Calculations with HSE06@PBE in GPAW are used to find the shear strain between [1-100] and [11-20] at which the band gap of Mg3Cd3SeS5 (P3m1) comes to 2.532 eV, to within 0.007 eV. All calculations used structures that had previously been relaxed with PBE. Calculations are available only at 0, +2.25, +4.5 and +6.75 %.

The first run, at +2.25 %, gives 2.490 eV. Since the result falls short of the target and the direction of the dependence is not yet known, a further run follows at +4.5 %. The result there is 2.443 eV. A straight line through the two most recent results suggests the target near +0.2 %. The closest available setting is at 0 %, and there the value is 2.532 eV. The value is thus close enough to the target of 2.532 eV, and the search concludes.